Setting strain along [100] under uniaxial stress for a target Fermi velocity in WMoN2 (Imm2)

Which strain along [100] under uniaxial stress gives WMoN2 (Imm2) a Fermi velocity of 5.849 ×10⁵ m/s? The tolerance is 0.003 ×10⁵ m/s. Runs with PBE in CP2K settle this. These calculations start from structures relaxed with r2SCAN. The permitted settings are -2, -1, 0, +1 and +2 %. Runs at other settings are not possible.

Run one is at −1 %. It gives 5.841 ×10⁵ m/s.

The target is higher. With one run only, the way to go is unclear. The next run is at −2 %. It gives 5.849 ×10⁵ m/s.

This lies within the tolerance, and the search ends.